## Finding the share of S replaced by Se that gives CuAg2C3S3N3 (Cm) the wanted band gap

This part concerns CuAg2C3S3N3 (Cm). Using r2SCAN calculations in the unnamed plane-wave code, I search for the share of S replaced by Se at which its band gap is 2.24 eV, give or take 0.02 eV. I have set up calculations at 0, 33.3, 66.7 and 100 % only. Settings between these values are not possible.

I started at 66.7 %, which gives 2.16 eV. This is too low. One run does not tell me which direction to go, so I made a second run at 100 %, which gives 2.03 eV. Drawing a straight line through the last two results, I estimate the target at roughly 46 %. I ran the closest available setting, 33.3 %, and got 2.25 eV. This is within the tolerance, so I stopped the search after three runs.